At which biaxial strain in the (001) plane does CaCl2 (fluorite) have a minimum direct gap of 4.610 eV? A deviation of up to 0.007 eV is accepted. The search uses PBEsol calculations run in Quantum ESPRESSO 7.5. Runs are possible only at the following settings: 0, +1, +2 and +3 %.

A first run at 0 % gives 4.704 eV. Run 1 used the outermost setting. The value was above the target. Settings past this end do not exist. The search therefore continues inward with +1 %. This run gives 4.658 eV.

The last two results define a straight line. It meets the target near +2.0 %. The next run is at +2 %, the nearest available setting, and gives 4.609 eV. The target of 4.610 eV is met within the tolerance. The search stops here.